The aim is to find the share of Ni replaced by Pt at which FeNi3 (Cu3Au type) has a maximum atomic spin moment of 2.824 μB to within 0.020 μB. Each run is a PBEsol calculation in VASP 6.6.1. Calculations are available only at 0, 33.3, 66.7, 83.3 and 100 %.

The first run, at 100 %, gives 3.181 μB.
Since the first run, at the extreme setting, came out too high, the search can only move in one direction. 66.7 % comes next and gives 3.095 μB.
The change was in the right direction but too small, so the next run is at 33.3 %. It gives 2.971 μB.
The last step did not go far enough. Continuing in the same direction to 0 % yields 2.827 μB.
This meets the target within the tolerance, which ends the search.